# Finding a crystal with a chosen ionisation energy among films with (100) faces

Which of these 9 films with (100) faces has an ionisation energy of 5.232 eV, within 0.080 eV? We calculate the ionisation energy for one candidate at a time, using PBE in GPAW 26.7.0.

Before we start, it helps to look at the band gap of each candidate. These values come from earlier calculations:

```
candidate        crystal structure    film  band gap (eV)
MgCd4Te5(100)                 Imm2   4.7 Å          2.086
AlIn2Sb3(100)                I-4m2   9.2 Å          0.796
TiWO5(100)                  Pmn2_1   5.7 Å          1.859
LaNbSi2O8(100)               I-4m2   3.5 Å          1.278
AlIn2SbAs2(100)               Imm2   8.7 Å          0.909
Al5AsP4(100)                   I-4   4.4 Å          0.832
In2SeS2(100)                    C2  19.8 Å          0.429
In2SbAs(100)                Pmn2_1   6.8 Å          0.447
Cd2HgTe3(100)                I-4m2   7.1 Å          1.152
```

Earlier results for films with (100) faces show that those with a larger band gap mostly have a higher ionisation energy. We use this to guide our choice. First we calculate In2SbAs(100) and get an ionisation energy of 4.766 eV. Too low. So we look for a larger band gap and choose AlIn2Sb3(100), at 0.796 eV. Its result is 4.641 eV. The value for AlIn2Sb3(100) went the wrong way, even though its band gap suggested otherwise. So the band gap is not all that counts, and we continue. Since the result is too low, the next candidate should have a larger band gap. We take Cd2HgTe3(100) (1.152 eV) and get 5.179 eV. We have found our crystal, so the search is finished.